# The density of Ge2Sb2Te3S2 (Cm) as the pressure is varied

The task is to find the pressure at which Ge2Sb2Te3S2 (Cm) has a density of 5.600 g/cm³, to within 0.050 g/cm³, using calculations with r2SCAN in GPAW. Keep in mind that runs are available only at 0, 2, 4 and 6 GPa, so the answer has to be one of these values.

The first calculation, at 0 GPa, yields 5.157 g/cm³.

Our current result is too low, and we know that pressure raises the density. This tells us which side of the range to search, and the next run, with 2 GPa, gives 5.581 g/cm³.

That is close enough to the target of 5.600 g/cm³, and the search stops after two runs.